Among 12 crystals of space group P-43m, one with a bulk modulus of 164.8 GPa, within 5.0 GPa, was sought. Candidates were calculated one after another with HSE06, using the unnamed plane-wave code.

The following table lists the mean nearest-neighbour distance of every candidate, as obtained in earlier calculations.

| candidate | mean nearest-neighbour distance (Å) |
|---|---|
| Zr3TiNi4Ge4 | 2.49 |
| BeCu3S4 | 2.14 |
| Ti4Ni3PtGe4 | 2.45 |
| Zn3GaN4 | 1.94 |
| In3BN4 | 1.83 |
| Pt4Si5Ge3 | 2.51 |
| ScAl3N4 | 1.93 |
| MgZn7Si4 | 2.57 |
| BeCu3Te4 | 2.45 |
| MgBe7C4 | 1.91 |
| ZrTi3Ni4Ge4 | 2.44 |
| Pt4Si3Ge5 | 2.54 |

The search was guided by a trend seen earlier for crystals of space group P-43m: where the mean nearest-neighbour distance was larger, the bulk modulus was mostly lower.

The calculation for Pt4Si3Ge5, the starting candidate, gave 147.6 GPa. The result was too low, so a crystal with a smaller mean nearest-neighbour distance was taken next: ZrTi3Ni4Ge4, whose mean nearest-neighbour distance is 2.44 Å. It gave 160.0 GPa. The search ended with ZrTi3Ni4Ge4, whose result of 160.0 GPa met the target of 164.8 GPa. In total, two runs were made.